Pressure needed for MgSe (wurtzite) to reach a target lattice parameter c

For MgSe (wurtzite), the pressure was sought at which the lattice parameter c equalled 6.5821 Å to within 0.0100 Å. All runs used PET-OMat-S in UPET. Runs were possible only at 0, 1.5, 3, 4.5 and 6 GPa.

The first run, at 0 GPa, gave 6.8531 Å. It was known that pressure usually shortens the lattice parameters. As the current value was too high, the search moved to 3 GPa, which gave 6.6981 Å. Moving further in the same direction, a run at 4.5 GPa yielded 6.6259 Å. A straight line through the last two runs reached the target at about 5.4 GPa. The nearest available setting was 6 GPa, which gave 6.5552 Å. The search was closed with no setting inside the tolerance. Results for 4.5 GPa and 6 GPa, which were neighbours in the available set, lay on either side of 6.5821 Å. 6 GPa gave the closer value, 6.5552 Å. A straight-line fit between them reached the target at approximately 5.4 GPa.